Searching crystals of space group I4/mmm that contain bromine for a target minimum direct gap

Which of these 13 crystals of space group I4/mmm that contain bromine comes to a minimum direct gap of 3.81 eV, within 0.10 eV? Each is calculated in turn with PBEsol using Quantum ESPRESSO.

Previous calculations supply the following values of formation energy:

```
candidate	formation energy (eV/atom)
Na5Br4F	-1.76
Rb2SnBr4Cl2	-1.43
Cs3Rb2I3Br2	-1.76
Cd3Br4F2	-1.23
K3BrCl2	-1.95
Mg3Br4F2	-2.11
NaBrF	-1.76
Ag3BrCl2	-0.41
Cs3I2Br	-1.77
Cs2SnBr4Cl2	-1.48
CsBrF	-1.94
Li5Br4F	-1.78
Cu3BrCl2	-0.22
```

Previous work on crystals of space group I4/mmm that contain bromine shows that their formation energies and minimum direct gaps mostly move in opposite directions, which guides the selection.

The calculation for Cs2SnBr4Cl2, the first candidate, gives 1.39 eV. Too low. The next candidate should have a lower formation energy, so we take K3BrCl2 (-1.95 eV/atom). Its result is 4.68 eV. The last two results, joined by a straight line, reach the target at a formation energy of about -1.83 eV/atom. Next comes Li5Br4F, the closest left at -1.78 eV/atom, which gives 3.73 eV. Its value matches the target of 3.81 eV within the tolerance, so this is the crystal the search looked for.